Which strain along [110] under uniaxial stress gives BaCaTi2O6 (P4/mmm) a volume per atom of 12.05 Å³, within 0.01 Å³? Runs with rigid-ion Morse in LAMMPS 22 Jul 2025 are used to find it. Runs are available only at -1, -0.5, 0, +0.5 and +1 %.

At 0 %, the first run gives 12.11 Å³. So far the result is too high. Because stretching a crystal usually gives it more volume, the search moved to -0.5 %. That run gave 12.08 Å³.

A straight line through the last two runs reaches the target at about -1.00 %. The nearest available setting is -1 %. It gives 12.05 Å³. This is within the tolerance of the target, so the search stops.

Each run described above appears in the table below. The order is the order of computation.

<table>
<tr><th>strain (%)</th><th>volume per atom (Å³)</th></tr>
<tr><td>0</td><td>12.11</td></tr>
<tr><td>-0.5</td><td>12.08</td></tr>
<tr><td>-1</td><td>12.05</td></tr>
</table>